In this example we search for a value of the biaxial strain in its plane. At that value, the electron affinity of Bi2Te2Se (single layer) should be 4.685 eV, give or take 0.030 eV. We use SCAN in VASP for every run. Before these calculations, the structures were relaxed. The method used for that step was PBEsol. Keep in mind that only a few settings are available. They are -0.8, 0, +0.8 and +1.6 %.

First we try 0 %. We obtain 4.498 eV. The value falls short of the target. To learn which way to go, we need another point. At +1.6 % we obtain 4.768 eV. From the last two runs, a linear estimate gives about +1.11 %. The nearest available setting is +0.8 %. It yields 4.637 eV. No setting hits the target this time. The neighbours +0.8 % and +1.6 % give results on either side of 4.685 eV. Neither is within the tolerance. The nearer one is +0.8 %, at 4.637 eV. If we join the two results with a straight line, it reaches the target at about +1.09 %.

The table below lists every run described above, in the order in which it was made.

\begin{tabular}{lr}
\hline
strain (\%) & electron affinity (eV) \\
\hline
0 & 4.498 \\
1.6 & 4.768 \\
0.8 & 4.637 \\
\hline
\end{tabular}